Finding the biaxial strain in the (001) plane that gives Ti6CN5 (C2/m) the volume per atom we want

Our goal here is a volume per atom of 9.166 Å³ for Ti6CN5 (C2/m), within 0.030 Å³. We vary the biaxial strain in the (001) plane and calculate each setting with GFN1-xTB in tblite 0.8.0. Here the calculations cover -3, -1.5, 0, +1.5 and +3 % and no other settings.

Our first try is at 0 %, and it comes out at 9.320 Å³. Right now we are too high. Here the physics helps: stretching a crystal usually gives it more volume. That points us to -1.5 %, which gives 9.172 Å³. We now hit 9.166 Å³ within the tolerance, which finishes the search after two runs.